For CoSb3 (Im-3), we seek the strain along [111] under uniaxial stress giving a volume per atom of 23.358 Å³, with a tolerance of 0.009 Å³, from r2SCAN calculations carried out in VASP 6.6.1. Calculations are available only at 0, +0.5, +1 and +1.5 %.

We begin at 0 %, which gives 23.170 Å³. It is known that stretching a crystal usually gives it more volume. As the result was too low, the search moved to +1 % and obtained 23.293 Å³. A straight line through the last two runs reaches the target at about +1.53 %. The nearest available setting, +1.5 %, gives 23.355 Å³. The result meets the target of 23.358 Å³ within the tolerance, ending the search after three runs.